In this part I wanted to find out which of 13 films that contain barium has a work function of 4.03 eV, within 0.10 eV. I calculated the work function for one candidate at a time with PBEsol in the unnamed plane-wave code.

From earlier calculations, I already knew the mean nearest-neighbour distance of each candidate. These values are listed here:

\begin{tabular}{lrrr}
\hline
candidate & crystal structure & film & mean nearest-neighbour distance (Å) \\
\hline
Ba2Sr6Eu(10-11) & – & 10 Å, Eu at the surface & 3.9742 \\
Ba2SrPt3Sb3(10-10) & R32 & 9.1 Å & 2.7772 \\
BaSrRh4Ge4(010) & C2/m & 8.4 Å & 2.5539 \\
Ba2Ag2BiP(11-20) & P-6m2 & 7.1 Å & 2.8201 \\
Ba2TiMnSe6(10-10) & – & 12 Å, Se at the surface & 2.6134 \\
BaMg2Ge2(100) & – & 9 Å, Mg at the surface & 2.7914 \\
BaMn2P2(101) & I4/mmm & 3.6 Å & 2.4025 \\
BaAl4(100) & I4/mmm & 11.3 Å & 2.8271 \\
BaMgZnGe2(100) & – & 9 Å, Zn at the surface & 2.7585 \\
Ba3Ni3Cl4F14(11-20) & – & 11 Å, Cl at the surface & 2.0093 \\
BaCuF4(010) & Cmc2\_1 & 21.4 Å & 2.0839 \\
Ba2CoAg2Se2O2(100) & I4/mmm & 4.0 Å & 2.3441 \\
BaAgAuGe2(100) & – & 9 Å, Au at the surface & 2.7411 \\
\hline
\end{tabular}

Since earlier results for films that contain barium show that a larger mean nearest-neighbour distance mostly means a smaller work function, I used the mean nearest-neighbour distance to decide where to look next.

My first calculation was for Ba2SrPt3Sb3(10-10), with a result of 3.44 eV. The value was too low. I therefore picked BaSrRh4Ge4(010), with a smaller mean nearest-neighbour distance of 2.5539 Å, and got 3.90 eV. I drew a straight line through my last two results, which reaches the target at a mean nearest-neighbour distance of roughly 2.4908 Å. I therefore chose BaMn2P2(101), whose mean nearest-neighbour distance is 2.4025 Å, and got 3.98 eV. This crystal is the one I was looking for, so the search ended there.